Searching among films with (100) faces that contain platinum for a given net spin moment per atom

We look among 10 films with (100) faces that contain platinum for one with a net spin moment per atom of 0.548 μB, within 0.040 μB. The candidates are calculated one after the other with PBEsol, using GPAW 26.7.0.

The following table shows the density of states near the Fermi level of the candidates, as found in earlier calculations.

| candidate | crystal structure | film | DOS within 0.2 eV of the Fermi level (states/eV per atom) |
|---|---|---|---|
| Zr3TiZnPt(100) | – | 11 Å, Ti at the surface | 1.3 |
| PdPt3Ru(100) | – | 8 Å, Ru at the surface | 1.6 |
| Ni4Pt(100) | C2/m | 10.8 Å | 1.6 |
| FeNi2Pd2Pt(100) | C2 | 8.7 Å | 1.1 |
| Ni3Pd2Pt(100) | – | 13 Å, Pt at the surface | 1.7 |
| NiPdPt3(100) | – | 8 Å, Ni at the surface | 1.8 |
| Fe3Ni2Pt(100) | Cmmm | 7.2 Å | 1.0 |
| Co4NiPt2(100) | C2/m | 4.2 Å | 1.3 |
| AlCo2Pt(100) | I4/mmm | 9.1 Å | 1.2 |
| VPt3(100) | I4/mmm | 5.8 Å | 1.1 |

The choice is guided by earlier results for films with (100) faces that contain platinum, in which those with a higher density of states near the Fermi level mostly have a smaller net spin moment per atom. Starting with Co4NiPt2(100), we obtain a net spin moment per atom of 1.341 μB. Since the value exceeds the target, the next candidate should have a higher density of states near the Fermi level. This is NiPdPt3(100), at 1.8 states/eV per atom, which yields 0.281 μB. The last two results, taken on a straight line, point to a density of states near the Fermi level of about 1.7 states/eV per atom. We therefore take Ni3Pd2Pt(100), whose density of states near the Fermi level of 1.7 states/eV per atom is nearest, and obtain 0.555 μB. That matches the target, 0.548 μB, and the search ends here.